## The share of Mg replaced by In at which Mg3ZnO4 (Pmmm) reaches a target lattice parameter a

For Mg3ZnO4 (Pmmm), we search for the share of Mg replaced by In at which the lattice parameter a equals 3.02 Å within 0.01 Å. All runs use PET-MAD-S 1.6 in UPET 0.3.1. The set of possible settings consists of 0, 4.17, 8.33 and 16.67 % and nothing in between.

We begin with 16.67 %. The result is 3.07 Å. We start at the end of the available settings, and the value comes out too high. The remaining settings all lie on one side, so we take 4.17 % next and find 3.00 Å.

The last two runs, joined by a straight line, reach the target near 7.7 %. The run at 8.33 %, the nearest setting, returns 3.02 Å. We accept this result, since it falls within the tolerance around the target 3.02 Å. The search ends after three runs.

All runs from the steps above appear below, in the order of calculation.

\begin{tabular}{lr}
\hline
share replaced (\%) & a (Å) \\
\hline
16.67 & 3.07 \\
4.17 & 3.00 \\
8.33 & 3.02 \\
\hline
\end{tabular}